**The biaxial strain in the (001) plane at which Hf2Ta3NbC6 (Pm) reaches a target density**

Runs with r2SCAN in the unnamed code are used to find the biaxial strain in the (001) plane at which Hf2Ta3NbC6 (Pm) has a density of 12.76 g/cm³, to within 0.03 g/cm³. Calculations are available only at the following settings: -3, -2, -1 and 0 %.

Starting at −2 %, the result is 13.12 g/cm³.

Because stretching a crystal usually lowers its density, a value that is too high points the search towards 0 %, where the result is 12.76 g/cm³.

The run at 0 % gives 12.76 g/cm³, which lies within the tolerance. The search ends here, after two runs.